Searching crystals that contain vanadium for a target formation energy

Which of 11 crystals that contain vanadium has a formation energy of -0.595 eV/atom, within 0.100 eV/atom? Each candidate is calculated in turn. The calculations use PBE in VASP.

For each candidate, the mean nearest-neighbour distance is known from previous calculations. The table collects these values.

| candidate | mean nearest-neighbour distance (Å) |
|---|---|
| VAlO4 (P6_3mc) | 1.720 |
| V2Se5 (Cmmm) | 2.405 |
| VF2 (rutile) | 2.093 |
| VCo2 (CdI2 type) | 2.500 |
| VWSi2 (Pmm2) | 2.515 |
| K2TaVO6 (P4mm) | 2.029 |
| Sr2TiVO6 (P4/mmm) | 2.104 |
| VWN2 (P-6m2) | 2.127 |
| NbVN2 (P-6m2) | 2.120 |
| Ta3Nb2VN6 (P-6) | 2.075 |
| Hf4V2C3N3 (Pm) | 2.172 |

Earlier results for crystals that contain vanadium show a trend. Those with a larger mean nearest-neighbour distance mostly have a higher formation energy. This guides the choice. The rule applies only to crystals that contain vanadium.

A first calculation for VWSi2 gives -0.185 eV/atom. That is too high. The next candidate has a smaller mean nearest-neighbour distance. It is V2Se5, with a mean nearest-neighbour distance of 2.405 Å. It gives -0.291 eV/atom. A linear estimate from the last two results points to a mean nearest-neighbour distance near 2.090 Å. The closest candidate left is VF2, with 2.093 Å. Its result is -2.466 eV/atom. Too low. The next pick is Hf4V2C3N3, whose mean nearest-neighbour distance is larger, at 2.172 Å. The result is -1.148 eV/atom. In total, four runs were made. None produced the wanted crystal. Judging by the results and the guiding rule, the mean nearest-neighbour distance sought lies between 2.172 Å and 2.405 Å. No remaining candidate has a mean nearest-neighbour distance in that span. The closest value, -0.291 eV/atom, belongs to V2Se5.